The task is to find, among 17 crystals of two elements, one with a band gap of 2.25 eV, to within 0.20 eV. Each candidate needs its own LDA calculation in the unnamed code. You start from the known mean atomic masses of the candidates, listed below.

\begin{tabular}{lr}
\hline
candidate & mean atomic mass (u) \\
\hline
CoSn2 (I4/mcm) & 98.78 \\
SiGe (P4\_122) & 50.36 \\
Al2Au (antifluorite) & 83.64 \\
LiH (rock salt) & 3.97 \\
CsCl (CsCl type) & 84.18 \\
Zr2Ir (I4/mcm) & 124.89 \\
YGe3 (Cmcm) & 76.70 \\
MgO (P6\_3/mmc) & 20.15 \\
TiO2 (baddeleyite) & 26.62 \\
CsH (Pm-3m) & 66.96 \\
Al2O3 (Pbcn) & 20.39 \\
BiCl3 (Pnma) & 78.83 \\
ZnTe (F-43m) & 96.49 \\
MgO (P-1) & 20.15 \\
SiO2 (Cm) & 20.03 \\
NbP (I4\_1md) & 61.94 \\
ZnS (rock salt) & 48.72 \\
\hline
\end{tabular}

We pick candidates with a simple rule that holds for crystals of two elements: a higher mean atomic mass usually comes with a smaller band gap.

First you compute Al2O3 and get 5.89 eV. The result lies above the target. You move to a higher mean atomic mass and pick Al2Au (83.64 u), which yields 0.00 eV. A linear estimate from the last two results points to a mean atomic mass near 59.48 u. The closest remaining candidate is NbP (61.94 u), which yields 0.00 eV. The value is too low. Next is TiO2, whose mean atomic mass of 26.62 u is lower, and the result is 2.20 eV. That matches the target of 2.25 eV, and the search ends after four runs.